Finding the number of layers for a target band gap in HfSe2 (CdI2 type)

The goal is a band gap of 1.114 eV for HfSe2 (CdI2 type), within 0.009 eV. The setting varied is the number of layers. Calculations use HSE06@PBE in GPAW. The crystal structures were relaxed beforehand with PBE+D3(BJ). Calculations are restricted to the settings 1, 2, 3 and 4 layers.

The first run is at 3 layers. It gives 1.141 eV. The first value exceeds the target. To find the direction, a second run is made at 2 layers. Its result is 1.191 eV.

The last step went in the wrong direction. The next run is at 4 layers, on the other side. It gives 1.116 eV. The result matches the target of 1.114 eV within the tolerance. No further runs are needed.